### Target density of states near the Fermi level: candidates from crystals that contain ruthenium

We are looking for a crystal with a density of states near the Fermi level of 0.636 states/eV per atom, give or take 0.030 states/eV per atom, among 15 crystals that contain ruthenium. Each candidate is calculated in turn with r2SCAN, using the unnamed plane-wave code. The geometries used here come from an earlier relaxation with PBEsol.

For guidance, the known mean atomic mass of each candidate:

| candidate | structure | mean atomic mass (u) |
|---|---|---|
| Ti2NbRu3 | P4/mmm | 82.0 |
| CoRu | Pm | 80.0 |
| RuWN | P4/nmm | 99.6 |
| Ti2Ru3W | P4/mmm | 97.1 |
| SrCaRu2O6 | I-42m | 42.6 |
| Sr2RuGeO6 | I4/m | 44.5 |
| NiRu6Mo3 | P3m1 | 95.3 |
| Ga4Ru3 | C2/m | 83.2 |
| Al2RuBiO6 | R3 | 46.0 |
| NbAlRu2 | P4/mmm | 80.5 |
| SrRuS3 | Imma | 57.0 |
| NiPd2RuGe2 | P-4m2 | 86.3 |
| GaRu6Sn | P-6m2 | 99.4 |
| Sr2HfRuO6 | I4/m | 55.1 |
| Ba2RuSnO6 | P4/mmm | 59.0 |

As a guide: in earlier results for crystals that contain ruthenium, a higher mean atomic mass usually came with a higher density of states near the Fermi level.

The calculation for Sr2HfRuO6, the first candidate, gives 0.268 states/eV per atom. As the result is below the target, the next candidate should have a higher mean atomic mass. NbAlRu2, at 80.5 u, comes out at 0.268 states/eV per atom. Too low. Moving to a higher mean atomic mass, we try RuWN (99.6 u), which gives 0.651 states/eV per atom. This crystal meets the target of 0.636 states/eV per atom, so no further candidates need checking.